# A search for minimum direct gap among crystals that contain oxygen

Among 12 crystals that contain oxygen, which one reaches a minimum direct gap of 0.91 eV, within 0.20 eV? Calculations with revPBE+D3(BJ) in VASP go through them one at a time. For the record, PBE was used to relax the crystal structures before these values were calculated.

The table below gives the known mean atomic mass of each candidate.

| candidate | mean atomic mass (u) |
|---|---|
| Sr4P2O (I4/mmm) | 61 |
| SnO2 (rutile) | 50 |
| KBa4Sb3O (I4/mcm) | 108 |
| SiO2 (Imma) | 20 |
| KBa4P3O (I4/mcm) | 77 |
| In2Cd3GeO8 (Cm) | 55 |
| KBa4Bi3O (I4/mcm) | 137 |
| SiGeO4 (P2_12_12) | 27 |
| AlGaCu2O4 (P-3m1) | 36 |
| NaLiAl2O4 (Pc) | 18 |
| MgCu2O4 (I4_1/a) | 31 |
| SnO2 (Pbcn) | 50 |

Among crystals that contain oxygen, a higher mean atomic mass has mostly gone with a smaller minimum direct gap in earlier results. That is used here to pick candidates.

Candidate one is SiO2, and it gives 5.51 eV.

That is too high, so a crystal with a higher mean atomic mass is next: KBa4Bi3O, whose mean atomic mass is 137 u. It gives 0.89 eV.

That is a match, which ends the search after two runs.